Setting the density of ZnBeTeSe (R3m) by biaxial strain in the (0001) plane

For ZnBeTeSe (R3m), the biaxial strain in the (0001) plane is sought that brings the density to 5.36 g/cm³, within 0.01 g/cm³, using PBEsol calculations in ABINIT. Only the settings -3, -2, -1 and 0 % can be computed.

Starting at -3 %, the value is 5.50 g/cm³.

So far the result is too high. Because stretching a crystal usually lowers its density, the search moves to -2 %. The result there is 5.41 g/cm³.

By a linear estimate the target lies at about -1.4 %. The run at -1 %, the nearest setting, gives 5.34 g/cm³.

The settings -2 % and -1 % are neighbours, and the target of 5.36 g/cm³ falls between their results. Neither is within tolerance. The best available is -1 %, with 5.34 g/cm³. Interpolation between the two suggests about -1.3 %.